### Finding the share of S replaced by Se that gives PbSnS2 (Pmm2) the wanted lattice parameter a

The question here is what share of S replaced by Se brings the lattice parameter a of PbSnS2 (Pmm2) to 4.190 Å, to within 0.007 Å. Calculations with LDA in the unnamed code answer it. The runs are limited to the following settings: 0, 25, 50, 75 and 100 %.

Starting point 0 %, result 4.077 Å. First run: an extreme setting, and the value is too low. There is nothing further out in that direction, so the search moves the other way. 25 % gives 4.112 Å. The last two runs, joined by a straight line, hit the target at roughly 81 %. 75 % is the nearest setting I can use, and it gives 4.188 Å. Good enough. The search ends here, after three runs in total.